# Thickness of a hydrogen-capped film with (100) faces as a means of fixing the band gap of Ge (P4_32_12)

Aim: to find the thickness of a hydrogen-capped film with (100) faces at which the band gap of Ge (P4_32_12) reaches 1.51 eV, within 0.02 eV. Method: LAK calculations in VASP 6.6.1. The crystal structures had been relaxed beforehand with r2SCAN. The protocol allows calculations at 5.9, 8.9, 11.9 and 14.8 Å and at no intermediate or further settings.

An initial run at 11.9 Å returns 1.58 eV.

Too high. To learn which direction lowers it, the next run is at 8.9 Å, which gives 1.64 eV.

Since the last step increased the distance to the target, the search turns to the other side, at 14.8 Å, where the result is 1.50 eV.

That lies within the tolerance, and no further runs are needed.